Which of the 10 crystals of four elements has an elastic constant C33 of 76 GPa, within 10 GPa? We calculate the elastic constant C33 of one candidate after another with PET-OMat-S+D3(BJ) in UPET. For reference, the table lists the mean nearest-neighbour distance of each candidate, taken from earlier calculations.

```
candidate           mean nearest-neighbour distance (Å)
B4Sb2AsP (I-42m)                                   2.06
Al2GaP2N (P3m1)                                    2.15
CsRbCa2I6 (P4/mmm)                                 3.30
Al2In2Se3S (P3m1)                                  2.53
ScGaInN3 (P3m1)                                    2.21
Ga2AgSbS5 (P3m1)                                   2.39
In8Te3Se3S2 (P3m1)                                 2.71
Sc2Ga3InN6 (P3m1)                                  2.18
In8Te2Se3S3 (P3m1)                                 2.67
Al2CuAgTe4 (I-42m)                                 2.60
```

To decide which candidate to try, we rely on earlier results for crystals of four elements, in which those with a larger mean nearest-neighbour distance mostly have a lower elastic constant C33.

For the first candidate, Sc2Ga3InN6, the calculation gives 415 GPa.

Since the result is above the target, we turn to a crystal with a larger mean nearest-neighbour distance, namely CsRbCa2I6 (3.30 Å). It gives 39 GPa.

Since the result is below the target, we turn to a crystal with a smaller mean nearest-neighbour distance, namely In8Te3Se3S2 (2.71 Å). It gives 40 GPa.

That is too low, so the next candidate should have a smaller mean nearest-neighbour distance: Al2CuAgTe4, with 2.60 Å, which gives 70 GPa.

This crystal satisfies the target of 76 GPa, which ends the search.